This search covers 14 crystals of four elements. The target is a formation energy of -3.11 eV/atom, with a tolerance of 0.10 eV/atom, and I calculate the candidates singly with r2SCAN in GPAW. The candidates are listed below with their known values of mean atomic mass.

```
candidate           mean atomic mass (u)
CdCu2PbTe4 (I-42m)                   120
Pb4Te2SeS (Pm)                       149
NbMoCN (P3m1)                         54
CoNiSiGe (Pm)                         55
BeCu2GeTe4 (I-4)                      90
InCu2AgAu2 (I4mm)                    124
HfTaNbC3 (P3m1)                       81
Ba2CaB2O6 (R-3m)                      39
CsRbAg2F6 (I422)                      55
TiNi8Si6Ge (R3)                       47
Sr2HfSnO6 (P4/mcc)                    57
InAg7AuSn (Pm)                       119
Ga2In2SbAs3 (Cm)                      89
Zn2BeSeS2 (P3m1)                      47
```

I used a trend from earlier results for crystals of four elements. Those with a higher mean atomic mass mostly also have a higher formation energy.

The first calculation, for InAg7AuSn, gives 0.05 eV/atom. The value is above the target. I therefore chose TiNi8Si6Ge, with its lower mean atomic mass of 47 u, and got -0.37 eV/atom. Above target, so the next candidate is Ba2CaB2O6, with a lower mean atomic mass of 39 u. It gives -3.07 eV/atom. This is the crystal I was looking for, so the search ends after three runs.